Candidates from a set of 10 crystals that contain niobium are calculated in turn, with r2SCANh in VASP, until one has a band gap within 0.20 eV of 1.08 eV. All structures had been relaxed with r2SCAN before these calculations.

The candidates and their known mean atomic masses are listed here.

```
candidate         mean atomic mass (u)
TaNbAs2 (Cm)                     105.9
Sc2TaNbO8 (P2)                    41.0
Sr2ScNbO6 (I4/m)                  40.9
Nb2Pd3S8 (Pbam)                   58.6
Ta3Nb3As5P (Cm)                  102.3
Ta3Nb3AsP5 (Cm)                   87.6
TaNbAsP (Cm)                      94.9
NbVO5 (Cc)                        32.0
TaNbP2 (Cm)                       84.0
AgNbO3 (R-3)                      49.8
```

In earlier results for crystals that contain niobium, the mean atomic mass and the band gap mostly move in opposite directions: a higher mean atomic mass comes with a smaller band gap. The search uses this.

For the first candidate, NbVO5, the calculated band gap is 3.11 eV. This is too high, so a crystal with a higher mean atomic mass is next: Nb2Pd3S8, with 58.6 u. It gives 1.40 eV. The result exceeds the target. The next candidate should have a higher mean atomic mass, and TaNbP2, at 84.0 u, is chosen. It yields 0.00 eV. The search yields no result. By the rule of the search and the values obtained so far, the required mean atomic mass is between 58.6 u and 84.0 u. The candidates not yet tried all fall outside this range. The closest value, 1.40 eV, belongs to Nb2Pd3S8.